Among 12 crystals of four elements, the aim is to find a crystal with a transverse speed of sound of 4.60 km/s, within 0.09 km/s. The calculations use PBEsol in the unnamed plane-wave code and treat one candidate at a time.

Earlier calculations give the following volume per atom for each of the candidates.

```
candidate,structure,volume per atom (Å³)
BaAl2AuGe,I4mm,21.799
MgTiGeO5,Amm2,11.052
TiTaNbN3,Amm2,10.284
ZnCd4Te4Se,I-4m2,31.619
Mn2FeC6N6,P-31m,12.900
Hf2WCN2,P3m1,11.232
ZrTiNb2N4,I-4m2,10.556
Al2Cu2SeS3,C2,18.796
NaMoSO,R3m,13.372
Sr2ZnAsP,Cmc2_1,25.346
NbGaRhRu,P4mm,14.436
Th2SiGeO8,I-4m2,13.806
```

Since earlier results for crystals of four elements show that those with a larger volume per atom mostly have a lower transverse speed of sound, the volume per atom of each candidate offered a guide to where its transverse speed of sound would lie. The search starts with MgTiGeO5, which gives a transverse speed of sound of 4.22 km/s. This is too low, so a crystal with a smaller volume per atom is next: TiTaNbN3, whose volume per atom is 10.284 Å³. It gives 4.64 km/s. This crystal is the one that was looked for, and the search ends after two runs.